How the biaxial strain in the (001) plane must be set to reach the wanted mean nearest-neighbour distance in Zn2SeS (P-4m2)

Problem: at which biaxial strain in the (001) plane does the mean nearest-neighbour distance of Zn2SeS (P-4m2) reach 2.367 Å, to within 0.001 Å? This is answered by calculations with PBEsol in Quantum ESPRESSO 7.5. Calculations can only be run at the following settings: 0, +0.75, +1.5 and +2.25 %.

Run 1 at +2.25 %: 2.372 Å. The value so far is too high. Since stretching a crystal usually moves its atoms apart, the next setting to try is +0.75 %, which gives 2.362 Å. Linearly, the target would lie at about +1.50 %. The closest setting available is +1.5 %. It gives 2.367 Å. That is close enough to the target, so we stop here.